The question was which of 11 crystals of space group Cmmm had a formation energy of -0.899 eV/atom, within 0.100 eV/atom. We calculated the formation energy one candidate at a time, with r2SCAN in VASP.

We started from earlier results. The table gives the mean nearest-neighbour distance for each candidate.

```
candidate    mean nearest-neighbour distance (Å)
ZrGe3O8                                    1.961
Hf3SnO8                                    2.179
ZrTi3N4                                    2.139
BaSr2Ti3O9                                 2.124
CuRuMo2                                    2.675
In3Ni2Ag                                   2.659
HfTiS4                                     2.440
WSiGe                                      2.623
Al6NiRh2Ru3                                2.551
Al4Sb3P                                    2.788
RbNb2O5                                    2.108
```

Earlier results for crystals of space group Cmmm showed a pattern. Those with a larger mean nearest-neighbour distance mostly had a higher formation energy. This guided the choice.

A first calculation on WSiGe gave a formation energy of -0.061 eV/atom. Above the target. A crystal with a smaller mean nearest-neighbour distance was needed. We took HfTiS4 (2.440 Å), which gave -1.538 eV/atom. A straight line through the last two results put the target at a mean nearest-neighbour distance of about 2.519 Å. Of the crystals left, Al6NiRh2Ru3 came nearest, with 2.551 Å. It gave -0.903 eV/atom. That was within the tolerance, so this crystal was the one sought. No more crystals were tried.